Screening of sheets that contain hydrogen for a target ionisation energy

Among 14 sheets that contain hydrogen, one with an ionisation energy of 3.84 eV (tolerance 0.10 eV) is sought. Each candidate is calculated in turn at the PBE+D3(BJ) level in VASP 6.6.1.

Values of band gap for each candidate, from earlier calculations, are listed below.

```
candidate,form,band gap (eV)
MgCdH4O4,2 layers,2.462
CuH2SO5,single layer,0.604
HC,4 layers,3.554
ZrP2H2O6,2 layers,4.320
CaH2O2,4 layers,3.715
NaBH4O4,single layer,4.662
SrH4O3,2 layers,4.091
CdH2O2,single layer,2.266
MgZnH4O4,2 layers,2.559
LiPH2O2,2 layers,5.335
CaCdH4O4,3 layers,2.733
MgH2O2,2 layers,3.361
CaHBr,2 layers,4.177
Mg2H2O3,single layer,2.701
```

The selection uses a trend from earlier results for sheets that contain hydrogen: where the band gap is larger, the ionisation energy is mostly higher.

HC is calculated first and gives 4.73 eV.

The result exceeds the target. The next candidate has a smaller band gap: MgZnH4O4 (2.559 eV), which gives 3.83 eV.

MgZnH4O4 meets the target with 3.83 eV, after two runs.